**Biaxial strain in the (11-20) plane as a means of fixing the mean nearest-neighbour distance of MgZnCdO3 (P3m1)**

The question is at which biaxial strain in the (11-20) plane the mean nearest-neighbour distance of MgZnCdO3 (P3m1) comes to 2.154 Å to within 0.004 Å. It is answered by calculations with PBEsol in ABINIT. Calculations can be carried out at the following settings only: -2, -1, 0, +1 and +2 %.

Run 1, at 0 %, gives 2.163 Å.

The current result is too high. It is known that stretching a crystal usually moves its atoms apart, so the search moves to -1 %, where the value is 2.141 Å.

The search ends without a match. Settings -1 % and 0 % are adjacent, and their results bracket the target of 2.154 Å, yet both fall outside the tolerance. The closest is 0 %, giving 2.163 Å. Linear interpolation between them places the target at about -0.4 %.